Here is how I searched 12 crystals of three elements for a minimum direct gap of 4.8 eV, to within 0.1 eV. Each candidate was calculated separately with PBEsol in VASP.

From earlier calculations, the mean nearest-neighbour distance of each candidate is already known:

```
candidate              mean nearest-neighbour distance (Å)
B6Sb5P (P31m)                                        2.126
NaTa3O8 (Pmmn)                                       1.904
Na3AsS4 (I-43m)                                      2.441
ZnP2O6 (Cc)                                          1.563
HgPbSe2 (P-4m2)                                      2.768
Si10GeSn (Cm)                                        2.375
ScNbF8 (Amm2)                                        1.948
Hf2N2O (Cc)                                          2.044
GaInN2 (P-3m1)                                       2.068
K4PdPt (R-3m)                                        3.252
HfPdPb (half-Heusler)                                2.755
NaVS3 (R3c)                                          2.268
```

From what we already know about crystals of three elements, a smaller minimum direct gap usually comes with a larger mean nearest-neighbour distance. That guided the next pick. The first crystal I calculated was HfPdPb, which gave 1.3 eV. Too low. Next I took ZnP2O6, whose mean nearest-neighbour distance is smaller (1.563 Å), and got 4.8 eV. So this one fits, and I did not need to look further.